Among 9 crystals that contain cadmium, we want the one whose elastic constant C11 lies within 2 GPa of 106 GPa. We calculate the elastic constant C11 for one candidate at a time with r2SCAN, using VASP. For each candidate we already have the volume per atom from previous calculations, as listed here:

```
candidate           volume per atom (Å³)
Cd2HgSeS2 (P3m1)                  26.806
SrCd2As2 (P-3m1)                  25.959
SrCd2Bi2 (P-3m1)                  32.738
SrCd2Sb2 (P-3m1)                  30.898
MgCdSe2 (P-3m1)                   21.931
Cd2HgTe3 (P3m1)                   35.359
CdSe (zinc blende)                28.914
MgCd2Te3 (I-4m2)                  34.734
SrCd2P2 (P-3m1)                   24.024
```

In earlier results for crystals that contain cadmium, candidates with a larger volume per atom mostly showed a lower elastic constant C11. That trend guides the selection here.

Run 1: MgCd2Te3, giving 62 GPa. To bring the value up toward the target, we try a smaller volume per atom. SrCd2As2, at 25.959 Å³, gives 106 GPa. This crystal meets the target of 106 GPa within the tolerance, so it is the one we were looking for, found after two runs.